It is to be determined at which biaxial strain in the (0001) plane the volume per atom of HgPbO3 (R32) reaches 14.44 Å³, within 0.02 Å³. This is answered by calculations with r2SCAN in VASP 6.6.1. Runs are restricted to the settings -2, -1, 0, +1 and +2 %.

Starting at 0 %, the first result is 14.65 Å³.

The value obtained so far is too high. Since stretching a crystal usually gives it more volume, the next run is made with -1 %, which gives 14.54 Å³.

The last two runs are joined by a straight line, which meets the target at roughly -1.9 %. A run at -2 %, the nearest available setting, yields 14.44 Å³.

With this result inside the tolerance, the search is complete after three runs.